## Locating the shear strain between [110] and [001] that sets the mean nearest-neighbour distance of Sr2MgOsO6 (Fm-3m)

The aim was to find the shear strain between [110] and [001] that brings the mean nearest-neighbour distance of Sr2MgOsO6 (Fm-3m) to 2.0898 Å, within 0.0008 Å. The calculations used PBEsol in VASP 6.6.1. Calculations are available only at 0, +2.25, +4.5 and +6.75 %.

The starting point was +6.75 %, which gave 2.0842 Å.
Starting at the limit of the range, the first run gave too low a value. The remaining settings all lie on one side of it. Of these, +2.25 % comes next. Its run gives 2.0945 Å.
The last two runs define a straight line that meets the target at roughly +4.3 %. The nearest setting we could use was +4.5 %, and it gave 2.0893 Å.
This lies within the tolerance of the target value. No further runs are needed.